**Adjusting the thickness of a film with (001) faces to set the mean nearest-neighbour distance of CO2 (P4_12_12)**

For CO2 (P4_12_12), the goal is a mean nearest-neighbour distance of 1.30 Å within 0.01 Å, and MACE-MPA-0 calculations in MACE 0.3.16 are used to find the thickness of a film with (001) faces that achieves it. Only the settings 4.2, 8.5, 12.7 and 16.9 Å were available for the calculations, and any answer must be drawn from them.

At 12.7 Å, the initial run gives 1.34 Å. The value is too high. Because one run cannot indicate the direction, a second one at 8.5 Å is needed, and it gives 1.33 Å. The last step went the right way but not far enough, so the next run is at 4.2 Å, further on. It gives 1.30 Å. That is close enough to the target of 1.30 Å, and the search is complete after three runs.